The target is a Sommerfeld coefficient of 20.160 mJ/(K²·mol of atoms), with a tolerance of 0.800 mJ/(K²·mol of atoms), among 12 crystals that contain gallium. Each candidate is calculated in turn with PBEsol+DMFT in w2dynamics 1.1.5 on the bands of Quantum ESPRESSO 7.5. These calculations start from structures that had already been relaxed with PBEsol. DMFT describes the paramagnet at 600 K. Earlier calculations give the maximum instantaneous d-shell moment for every candidate, as listed here.

\begin{tabular}{lr}
\hline
candidate & max. instantaneous moment of a d shell (μB) \\
\hline
Ga2CoNi (P4/mmm) & 1.4 \\
Li2GaRh (F-43m) & 1.1 \\
VGaCo2 (Heusler) & 1.8 \\
GaCo (CsCl type) & 1.4 \\
GaCoCuRu (P4mm) & 1.5 \\
GaFe6Ge2 (P-62m) & 2.2 \\
Ga12Mo (Im-3) & 1.7 \\
Al2GaCo3 (P4/mmm) & 1.3 \\
Ga6Mo (Fm-3m) & 1.8 \\
Mn3Ga (P6\_3/mmc) & 2.4 \\
GaNi (CsCl type) & 1.0 \\
TiGa12 (Im-3) & 1.7 \\
\hline
\end{tabular}

Earlier results for crystals that contain gallium show that those with a larger maximum instantaneous d-shell moment mostly have a larger Sommerfeld coefficient. This guides the choice of candidates.

Starting with Ga12Mo, the calculation gives 0.489 mJ/(K²·mol of atoms). Too low. The search turns to Mn3Ga, whose maximum instantaneous d-shell moment of 2.4 μB is larger, and finds 20.241 mJ/(K²·mol of atoms). That makes it the crystal sought, and the search stops after two runs.